The question is this. At which strain along [0001] under uniaxial stress does the uniaxial stress of CoPd (P3m1) reach -2.7 GPa, within 0.5 GPa? We answer it with calculations using EAM in LAMMPS 22 Jul 2025. The choice is restricted. Runs are possible at -2.4, -1.2, +1.2 and +2.4 %, and not at values in between.

The search begins at +1.2 %, and this run gives 2.3 GPa. Here the result is too high. Since more stretching needs more tensile stress, we can tell where to look rather than guess. The next run uses -1.2 %, and it yields -2.4 GPa. This meets the target of -2.7 GPa within the tolerance. The search took two runs.